Which of the crystals that contain gallium had the wanted bulk modulus

Among 13 crystals that contain gallium, one was sought with a bulk modulus of 183.05 GPa, within 5.00 GPa. The SevenNet-l3i5 calculations, run in SevenNet 0.13.0, took one candidate at a time. Earlier calculations had already given the formation energy of each candidate, as listed below.

```
candidate           formation energy (eV/atom)
GaFe6Sn (P-6m2)                        -0.0906
ScGaO3 (R32)                           -2.6332
AlGa4SbAs2P2 (Cm)                      -0.3496
GaAlN2 (P3m1)                          -0.9784
Al2GaInO6 (Cm)                         -2.3132
Ga2In4As5P (Cm)                        -0.2665
Ga4InSb5 (Cm)                          -0.1253
Al2GaIn5P8 (Fmm2)                      -0.3556
Sc3Al4GaO12 (R3)                       -3.0145
Ga3SbAsP (P3m1)                        -0.2628
GaIn2As2P (Cm)                         -0.2868
Zr3GaMo3Sn (R3)                        -0.2682
Al2GaIn5Sb5P3 (Pm)                     -0.1814
```

The choice of candidates drew on a pattern seen earlier in crystals that contain gallium: where the formation energy was higher, the bulk modulus was mostly lower.

First came AlGa4SbAs2P2, and its bulk modulus turned out to be 63.56 GPa. The result fell short, so a crystal with a lower formation energy came next. ScGaO3, at -2.6332 eV/atom, gave 181.39 GPa. That was close enough to 183.05 GPa, so this crystal was the one the search had been looking for. It took two runs.